## Adjusting the strain along [010] under uniaxial stress to set the volume per atom of Y3TaO7 (C222_1)

To determine at which strain along [010] under uniaxial stress the volume per atom of Y3TaO7 (C222_1) comes to 13.222 Å³ (within 0.010 Å³), we performed a series of PBEsol calculations with VASP 6.6.1. Runs can be carried out only at -2, -1, 0, +1 and +2 %, with no intermediate settings.

At 0 %, the initial run returns 13.102 Å³. So far the value is too low. It is known that stretching a crystal usually gives it more volume, and the search therefore continues with +1 %, for which we obtain 13.164 Å³. From a straight line through the last two points, the target should lie at roughly +1.9 %. The run at +2 %, the nearest setting available, yields 13.228 Å³. Since this is within the tolerance, the search is complete after three runs.